For Mg3Cd2O5 (I4/mmm), the biaxial strain in the (100) plane giving a volume per atom of 11.2 Å³, within 0.1 Å³, was sought. The runs used vdW-DF-cx in SIESTA 5.4.2. Runs were available for -1.2, 0, +1.2 and +2.4 %, and only for these.

At 0 %, the starting point, the result was 11.4 Å³.

It is known that stretching a crystal usually gives it more volume. With the value too high, -1.2 % was chosen next and gave 11.2 Å³. Since this met the target within the tolerance, the search was complete after two runs.